# Matching a wanted formation energy within crystals that contain lithium

The task is to pick out, from 14 crystals that contain lithium, one with a formation energy of -1.78 eV/atom within 0.08 eV/atom. The candidates are calculated singly with PBEsol in Quantum ESPRESSO.

For each candidate, the mean nearest-neighbour distance is known from calculations done before. The values are:

| candidate | structure | mean nearest-neighbour distance (Å) |
|---|---|---|
| LiGaC | half-Heusler | 2.136 |
| LiSc | C2/m | 2.859 |
| Li5PS4Cl2 | Amm2 | 2.218 |
| LiAuTe | P6_3/mmc | 2.860 |
| Li2AlRhO4 | P-3m1 | 1.821 |
| LiGa2Ru | Heusler | 2.590 |
| Li4Zn4PN3 | P-43m | 2.177 |
| LiSc3 | Immm | 2.914 |
| Li2O | antifluorite | 1.984 |
| Li2CuAgS2 | P-6m2 | 2.509 |
| CaLiAlAu | F-43m | 2.864 |
| Li5AsO | F-43m | 2.069 |
| Li4IN | R-3m | 2.149 |
| LiLaPbP2 | Pmmm | 2.675 |

Earlier results for crystals that contain lithium show that those with a larger mean nearest-neighbour distance mostly have a higher formation energy. We use this to guide the choice. Our first calculation, for LiAuTe, gives -0.40 eV/atom. The value is too high, so we went for Li5AsO, which has a smaller mean nearest-neighbour distance of 2.069 Å. It gives -0.85 eV/atom. That is too high, so we moved to a crystal with a smaller mean nearest-neighbour distance: Li2AlRhO4, at 1.821 Å. It gives -1.81 eV/atom. With that, we have found the crystal we wanted, and no further candidates need checking.